We search 9 sheets that contain calcium for an ionisation energy of 6.19 eV, within 0.10 eV. Each candidate is calculated in turn with HSE06@PBE in GPAW. The crystal structures had been relaxed with PBE+D3(BJ) before these calculations. Earlier calculations provide the band gap for each candidate, as listed in the table.

| candidate | form | band gap (eV) |
|---|---|---|
| CaHBr | 2 layers | 5.529 |
| CaCdH4O4 | 3 layers | 4.334 |
| CaMgCl4 | 2 layers | 6.850 |
| CaCdBr4 | 3 layers | 4.285 |
| CaCl2 | parallel, Cl over a deeper Cl | 7.237 |
| CaAsTe3 | 3 layers | 1.167 |
| CaPb3I8 | single layer | 3.462 |
| CaBiS2F | single layer | 1.153 |
| CaCdCl4 | 2 layers | 5.306 |

Among sheets that contain calcium, earlier results link a larger band gap to a higher ionisation energy in most cases. This guides the search.

The first candidate is CaBiS2F. Its ionisation energy comes out at 5.14 eV. Too low. The next candidate should have a larger band gap. CaPb3I8, at 3.462 eV, gives 6.81 eV. This lies above the target. We therefore try CaAsTe3, whose band gap is smaller, at 1.167 eV. Its result is 5.80 eV. The search aimed at 6.19 eV. From the results and the guiding rule, the band gap of the wanted crystal should fall between 1.167 eV and 3.462 eV. No untried candidate lies there. The value for CaAsTe3, 5.80 eV, came closest. The search therefore ended without a result.